Here is a search problem. Which of these 11 crystals that contain gallium has a band gap of 1.390 eV to within 0.200 eV? We answer it with VASP 6.6.1 at the HSE06 level, one candidate after another. Keep in mind that the geometries come from an earlier relaxation with r2SCAN. We already know the mean atomic mass of every candidate, as listed below.

| candidate | mean atomic mass (u) |
|---|---|
| GaCd2AgO4 (I-4) | 58.3 |
| GaPt (CsCl type) | 132.4 |
| AlGaIn2Sb2As2 (Cm) | 90.0 |
| TaGaO2 (R-3m) | 70.7 |
| GaAuTe2 (I-42d) | 130.5 |
| Al3GaSb4 (R3m) | 79.7 |
| MgGaInO4 (R3m) | 39.0 |
| GaInCdTe4 (P222) | 115.3 |
| GaAlN2 (Cm) | 31.2 |
| Ga3AsP2O12 (C2) | 29.9 |
| AlGa6InSb8 (F-43m) | 95.9 |

Earlier results for crystals that contain gallium show that those with a higher mean atomic mass mostly have a smaller band gap. We use this to guide the choice. As a first try we take GaPt. The calculated band gap is 0.000 eV. Since the result is too low, GaInCdTe4 comes next. Its mean atomic mass of 115.3 u is lower. The calculation gives 1.326 eV. The result is close enough, so the search can stop here with this crystal.